# Using the biaxial strain in the (110) plane to bring the band gap of CsCl (CsCl type) to a wanted value

Suppose we need CsCl (CsCl type) with a band gap of 4.953 eV, within 0.010 eV. Which biaxial strain in the (110) plane achieves this? Calculations with PBEsol in FLEUR will tell. These values were computed on structures relaxed beforehand with LDA. Calculations are available only at the following settings: -4.5, -3, -1.5 and 0 %.

At 0 %, the first result is 5.117 eV. Our first choice was an extreme setting, and it produced a value that is too high. Only one side of the range is left to search. Running -1.5 % gives 5.037 eV. A straight line through the last two runs reaches the target at about -3.1 %. The nearest available setting is -3 %, which gives 4.956 eV. We have reached the target of 4.953 eV within the tolerance, so we stop.

The table below lists every run described above, in the order in which it was made.

```
strain (%)  band gap (eV)
0                   5.117
-1.5                5.037
-3                  4.956
```